Question: at what biaxial strain in the (0001) plane does the density of Si5GeN8 (R-3m) reach 4.388 g/cm³, within 0.010 g/cm³? I answered this with PBE calculations in VASP 6.6.1. There are no runs outside 0, +0.8, +1.6 and +2.4 %, so intermediate settings cannot be checked.

I began at 0 % and got 4.418 g/cm³.

Current result: too high. Stretching a crystal usually lowers its density, so the correction points one way, and +0.8 % is the next run. It gives 4.356 g/cm³. The search ends without a setting inside the tolerance. 4.388 g/cm³ lies between the results of the neighbouring settings 0 % and +0.8 %. Of the two, 0 % is closer, with 4.418 g/cm³. Drawing a straight line between both results gives about +0.39 % at the target.